For CoPtSiGe (Pm), the in-plane stress is to be brought to −4.404 GPa, within 0.400 GPa, by choosing the biaxial strain in the (001) plane. Calculations with PBE in VASP 6.6.1 at different settings settle the question. Calculations are available only at -1.5, -0.75, +0.75 and +1.5 %, so the answer has to be chosen from among these settings.

The search opens with a run at −0.75 %, which gives −2.186 GPa. We know that more stretching needs more tensile stress. With the value so far too high, this tells us to continue with −1.5 %, and that run yields −4.501 GPa.

That is close enough to the target, and the search is complete after two runs. By interpolation between the runs, the exact target of −4.404 GPa corresponds to about −1.469 %.